Which of 9 crystals that contain mercury has a transverse speed of sound of 1.85 km/s, within 0.03 km/s? Calculations with PBEsol in Quantum ESPRESSO are run for one candidate at a time. The table below lists the candidates together with their mean atomic mass, which is already known.

| candidate | structure | mean atomic mass (u) |
|---|---|---|
| Cs2HgS | Heusler | 124.62 |
| Ca3CdHg2 | P-3m1 | 105.64 |
| AlCdCuHgSe4 | I-4 | 89.93 |
| HgTe | zinc blende | 164.09 |
| Zn2CdHgSe4 | R3m | 94.96 |
| AlInHgSe4 | I-4 | 94.04 |
| ZnHg3S4 | P-43m | 99.42 |
| Cs2HgSe | Heusler | 136.35 |
| Zn2HgSe2S | I-4m2 | 86.89 |

For crystals that contain mercury, the transverse speed of sound has mostly decreased as the mean atomic mass increased in earlier results. The choice of the next candidate follows this pattern. The search starts with Cs2HgS, which gives 1.20 km/s. Since the result is too low, a candidate with a lower mean atomic mass is chosen. Zn2HgSe2S has a mean atomic mass of 86.89 u and gives 1.93 km/s. A linear estimate based on the two most recent results suggests a mean atomic mass of about 91.02 u. The nearest remaining crystal is AlCdCuHgSe4, whose mean atomic mass is 89.93 u. It gives 1.84 km/s. With this result the sought crystal is found. The search is complete.